Pressure as a means of setting the minimum direct gap of Cs3Sb2Cl9 (P321)

The aim is to determine the pressure for which Cs3Sb2Cl9 (P321) attains a minimum direct gap of 1.983 eV, within a tolerance of 0.020 eV. The calculations are carried out in VASP with rev-vdW-DF2. The calculations start from structures that had already been relaxed at the PBEsol level. Calculations are available only at the following settings: 0, 2, 4, 6 and 8 GPa.

The first run, at 0 GPa, gives 2.286 eV. At the extreme setting used first, the value was too high. This leaves only the settings on one side to be tried. The run at 4 GPa gives 1.971 eV. The result is within the tolerance, so no further run is needed. In total, two runs were made.